Which of 14 crystals that contain nickel has a Young's modulus of 304 GPa, give or take 7 GPa? To answer this, we calculate the Young's modulus of one candidate after another, using PET-OMat-S in UPET.

For every candidate the volume per atom is known from earlier calculations, and the table below summarises these values.

| candidate | structure | volume per atom (Å³) |
|---|---|---|
| Al3CoNiCu | P4mm | 12.3 |
| Co3Ni2Si10 | R-3m | 12.9 |
| Mn4FeNi5 | P4/mmm | 12.1 |
| Fe6NiPtB8 | C2 | 8.4 |
| Zr2NiRuSi2 | R-3m | 17.6 |
| NiIrSiGe | Pmc2_1 | 14.0 |
| FeCoNi6 | P4/mmm | 10.9 |
| Ni7Pd | C2/m | 11.4 |
| TiNiIr2Si4 | Pm | 14.1 |
| Ni2CuRu2 | C2/m | 12.3 |
| NiRu2Si6 | I4/mmm | 14.6 |
| AlFeNi2 | P4/mmm | 11.7 |
| Ni3Cu3Sn2 | Pmm2 | 13.6 |
| CoNi4Pd5 | P-6m2 | 13.3 |

For crystals that contain nickel, earlier results suggest that a larger volume per atom mostly goes with a lower Young's modulus. This trend helps us decide which candidate to try next. The first candidate is Ni2CuRu2, and the calculation gives 254 GPa. That falls short of the target, so we move to FeCoNi6, which has a smaller volume per atom of 10.9 Å³. The calculation gives 238 GPa. Against our expectation, the result for FeCoNi6 moved away from the target, a reminder that the volume per atom is only a rough guide. The search continues. Because the value is below the target, we look for a smaller volume per atom and take Fe6NiPtB8 (8.4 Å³). Its result is 308 GPa. This matches the target of 304 GPa, so the search stops after three runs.